**Finding the pressure that gives Ba2SnO4 (I4/mmm) a chosen basal-plane lattice thermal conductivity at 300 K**

The aim of this experiment is to find the pressure at which Ba2SnO4 (I4/mmm) has a basal-plane lattice thermal conductivity at 300 K of 6.19 W/(m K), with a tolerance of 0.07 W/(m K). The runs use PBEsol in VASP. The possible settings for a run are limited to 0, 1.5, 3 and 4.5 GPa, so the answer has to be found among these values.

Run 1 is made at 3 GPa. It gives 5.77 W/(m K). Since the result is too low and the direction of change is not yet known, a second setting, 4.5 GPa, is tested. It gives 6.21 W/(m K). That is within the tolerance, and no further run is needed.